### Maximum zone-centre phonon frequency without LO shift across crystals of space group R3m that contain phosphorus

I used PET-OMat-S in UPET 0.3.1 to find which of 15 crystals of space group R3m that contain phosphorus reaches a maximum zone-centre phonon frequency without LO shift of 360.01 cm⁻¹. The tolerance was 20.00 cm⁻¹, and each run covered one candidate. Here is the bulk modulus of each candidate, taken from earlier calculations.

```
candidate   bulk modulus (GPa)
In5As4P                     50
Al5As4P                     70
Al4SbAsP2                   66
InHgPSe                     48
In4As3P                     50
AlIn6As2P5                  57
Al7As3P4                    75
Al4As2PN                    82
AlIn4P2N3                   88
In7As3P4                    53
Ga5As4P                     63
BaHfPCl                     41
AlGa3InP5                   73
InBSbP                      68
In4As2PN                    58
```

I went by a trend seen in earlier results for crystals of space group R3m that contain phosphorus. Those with a higher bulk modulus mostly have a higher maximum zone-centre phonon frequency without LO shift.

AlIn4P2N3 came first. Its maximum zone-centre phonon frequency without LO shift is 689.94 cm⁻¹. Too high, so I picked AlIn6As2P5, whose bulk modulus is lower at 57 GPa. Its result is 361.10 cm⁻¹. This is the one. The search among the crystals stops here.